### Finding a crystal with a chosen ionisation energy among films with (100) faces

Which of 8 films with (100) faces has an ionisation energy of 7.2 eV, within 0.1 eV? The ionisation energy is calculated for one candidate at a time with optB88-vdW in CP2K.

Earlier calculations provide the mean nearest-neighbour distance for all candidates, shown in the table.

| candidate | crystal structure | film | mean nearest-neighbour distance (Å) |
|---|---|---|---|
| NaBF4(100) | Cmcm | 3.4 Å | 1.5641 |
| SrS3(100) | Aea2 | 16.9 Å | 2.3368 |
| HfNF(100) | Pmn2_1 | 8.3 Å | 2.0173 |
| Sc2GeTe2Se2(100) | Imm2 | 8.5 Å | 2.6872 |
| HfSnO4(100) | Cmmm | 6.8 Å | 2.0166 |
| ZrO2(100) | P4_2/nmc | 8.9 Å | 2.0740 |
| RbAuI3(100) | C2/m | 11.7 Å | 2.9039 |
| TiO2(100) | I4_1/amd | 5.7 Å | 1.8694 |

The choice is guided by a trend seen in earlier results for films with (100) faces: those with a larger mean nearest-neighbour distance mostly show a lower ionisation energy.

1. For the first candidate, SrS3(100), the result is 4.7 eV.
2. The value falls short of the target. Next is TiO2(100), which has a smaller mean nearest-neighbour distance (1.8694 Å), and it gives 7.2 eV.

That matches the target of 7.2 eV, and the search stops with this crystal.